## Searching crystals of space group R-3m for a target maximum zone-centre phonon frequency without LO shift

The target is a maximum zone-centre phonon frequency without LO shift of 267.81 cm⁻¹, within 20.00 cm⁻¹. There are 11 crystals of space group R-3m to choose from. Candidates are calculated one by one, using PBEsol in Quantum ESPRESSO 7.5. We start from known values. Earlier calculations give the bulk modulus of all candidates, listed here.

```
candidate	bulk modulus (GPa)
LaOF	119.45
Al2CO	194.44
NaTaN2	143.74
Sr2IN	46.87
Ca2PI	36.85
K4CdSb2	13.80
ScAuO2	150.88
CdCN2	97.85
YSc2InN4	191.84
SrSi2	60.32
Li	13.63
```

For crystals of space group R-3m, earlier results link two properties. When the bulk modulus is higher, the maximum zone-centre phonon frequency without LO shift is mostly higher. The search follows this trend. The first candidate is NaTaN2. Its maximum zone-centre phonon frequency without LO shift comes out at 665.92 cm⁻¹. Too high. The next candidate needs a lower bulk modulus. That is LaOF, at 119.45 GPa. Its result is 453.32 cm⁻¹. Draw a straight line through the last two results. It reaches the target near a bulk modulus of 98.26 GPa. The closest remaining candidate is CdCN2, with 97.85 GPa. Its result is 2050.08 cm⁻¹. This step went the wrong way. CdCN2 was chosen for its bulk modulus, but the result moved away. The bulk modulus alone does not decide. The search continues. Since the result exceeds the target, Li follows, with a lower bulk modulus of 13.63 GPa, and yields 278.83 cm⁻¹. The search ends here. This crystal is the one sought.